### Finding the strain along [0001] under uniaxial stress that gives Al3Pt2 (P-3m1) the wanted volume per atom

I am searching for the strain along [0001] under uniaxial stress that brings the volume per atom of Al3Pt2 (P-3m1) to 15.98 Å³, within 0.01 Å³. Each run is an r2SCAN calculation in the unnamed code. I can only run the calculations at -0.5, 0, +0.5 and +1 %.

First setting tried: 0 %. Result: 15.94 Å³. The current value is too low, and stretching a crystal usually gives it more volume. That points me to +1 %, which came out at 16.01 Å³. By a straight line through the last two results, the target lies at about +0.57 %. I ran the nearest setting, +0.5 %, and got 15.98 Å³. Good enough: the result is within tolerance, and I made three runs in total.